Finding the biaxial strain in its plane that gives Bi2Se3 (single layer) a set mean nearest-neighbour distance

UPET 0.3.1 calculations with PET-MAD-S 1.6 guide the search. The target is a mean nearest-neighbour distance of 2.9143 Å for Bi2Se3 (single layer), within 0.0020 Å. We vary the biaxial strain in its plane. Only a fixed set of settings is available: 0, +1, +2 and +3 %.

At 0 % the calculation gives 2.9028 Å.

Physics points the way here: stretching a crystal usually moves its atoms apart. With the value too low, we pick +2 %. The result is 2.9195 Å.

A straight line through the last two runs reaches the target at about +1.4 %. The nearest available setting is +1 %. It gives 2.9113 Å.

The target of 2.9143 Å sits between the results of +1 % and +2 %, two adjacent settings. Neither is close enough. So the search stops here. The nearer one is +1 %, which gives 2.9113 Å. A straight line between them meets the target at about +1.4 %.